# Progress on adjusting biaxial strain in the (001) plane to bring the band gap of Si5GeN8 (Pm) to a target value

The question for Si5GeN8 (Pm) is at which biaxial strain in the (001) plane its band gap reaches 5.473 eV, within 0.020 eV. We answer it with HSE06@PBE calculations in GPAW. We did not relax the structures with the same method. They had been relaxed with PBEsol before these calculations. The available settings are 0, +0.75, +1.5 and +2.25 %, and any answer must come from this list.

The first run, at 0 %, gives 5.599 eV. The first run already used the setting at the end of the range, and its value came out too high. Only settings on one side remain, so the next run used +1.5 %, which gave 5.326 eV. From a linear estimate through the last two points, the target lies near +0.69 %. We ran the closest available setting, +0.75 %, and obtained 5.471 eV. That result falls inside the tolerance, and the search ends after three runs.